At which biaxial strain in the (010) plane does the density of HfTa2Si6 (C222) reach 8.31 g/cm³? A deviation of 0.02 g/cm³ is allowed. The runs use PBE in VASP. The settings at which a calculation may be performed are restricted to 0, +0.8, +1.6 and +2.4 %.

At 0 %, the first run yields 8.65 g/cm³. So far the result was too high. It is known that stretching a crystal usually lowers its density. That pointed to +1.6 % as the next setting. The run gave 8.42 g/cm³. A linear estimate puts the target near +2.37 %. The nearest setting available is +2.4 %. There the result is 8.31 g/cm³. This is within the tolerance. The search ends here.